Aim: to find the share of N replaced by P at which the density of GaN (zinc blende) reaches 5.2 g/cm³, within 0.1 g/cm³. Method: PBE calculations in VASP. The available settings are limited to 0, 25, 50, 75 and 100 %, and each run uses one of these.

At 75 % the first result is 4.4 g/cm³. The result lies below the target. A single run cannot indicate the direction of change, so a second is made at 100 %, returning 4.0 g/cm³. On a linear estimate the target lies at about 25 %. Of the settings available, 25 % is nearest. It gives 5.3 g/cm³. This meets the target of 5.2 g/cm³ within the tolerance, and the search stops here.